The target is a band gap of 5.408 eV for ZrSiO4 (R-3m), with a tolerance of 0.010 eV, and the setting to be varied is the pressure. The calculations are done with HSE06@PBE in GPAW 26.7.0. All structures entering these calculations had previously been relaxed with PBE. For this question, the available settings are 0, 2, 4 and 6 GPa. Runs at any setting in between cannot be made.

As a starting point, a run at 0 GPa yields 5.501 eV. With the first run at an extreme setting and its value too high, all remaining choices lay on one side. Of these, 4 GPa was taken next. Its result was 5.320 eV. A straight line through the last two results reaches the target at about 2.1 GPa. The nearest available setting is 2 GPa, which gives 5.408 eV. This result lies close enough to the target, so no further runs are needed.